### Finding the pressure at which GaInO3 (C2/m) reaches a target lattice parameter c

The goal is a lattice parameter c of 6.73 Å for GaInO3 (C2/m), within 0.01 Å, by adjusting the pressure. The runs below were done with MACE-MPA-0 in MACE 0.3.16. Only the following settings can be run: 0, 4, 8 and 16 GPa.

The first run, at 0 GPa, gives 6.88 Å. The value so far is too high. Since pressure usually shortens the lattice parameters, the next setting to try is 4 GPa, which gives 6.79 Å. Fitting a straight line to the last two runs gives roughly 6.7 GPa. Taking the nearest available setting, 8 GPa, the result is 6.73 Å. That counts as a match for the target, and the search is finished after three runs.